**Finding the biaxial strain in the (0001) plane that gives Pt6RhIr (P-6m2) a target volume per atom**

Problem: find the biaxial strain in the (0001) plane for which the volume per atom of Pt6RhIr (P-6m2) is 14.45 Å³, within 0.03 Å³. Method: calculations with PBEsol, carried out in the unnamed plane-wave code. Only the settings -3.6, -2.4, -1.2 and 0 % are available for the runs, so the answer has to be one of these.

The first run, at 0 %, gives 14.80 Å³. It is known that stretching a crystal usually gives it more volume. Since the value so far is too high, this points the search toward −1.2 %, and that setting gives 14.62 Å³.

A straight line through the last two runs reaches the target at about −2.3 %. The nearest available setting is −2.4 %, which gives 14.43 Å³. Since this value lies within the tolerance, no further run is needed.